**On the biaxial strain in the (001) plane required for a given in-plane stress of Mo (bcc)**

I searched for the biaxial strain in the (001) plane that gives Mo (bcc) an in-plane stress of -3.5 GPa, accepting a deviation of 0.8 GPa. All runs used PET-OMat-S with UPET 0.3.1. Please keep in mind that only -1.6, -0.8, +0.8 and +1.6 % can be computed. Intermediate settings are not accessible.

At -1.6 %, the calculation gives -8.1 GPa.
Because more stretching needs more tensile stress, and the current value is too low, the appropriate next step is +0.8 %. The run there gives 3.7 GPa.
Drawing a straight line through the two most recent points puts the target near -0.66 %, so the next run is at -0.8 %, the closest setting available, and it yields -4.0 GPa.
This agrees with -3.5 GPa within the tolerance, so no further runs are needed.